A mean nearest-neighbour distance of 2.3026 Å, within 0.0030 Å, is targeted for ZrC (rock salt) by varying the share of C replaced by N. All runs were made in UPET 0.3.1 with PET-OMAD-S. Calculations can be carried out at 0, 25, 50, 75 and 100 % only.

The initial run was done at 25 % and yields 2.3186 Å. As the result is too high and the direction is not yet clear from one point, 50 % was tried as well. This gives 2.3033 Å. With this, the tolerance is satisfied and the search was stopped.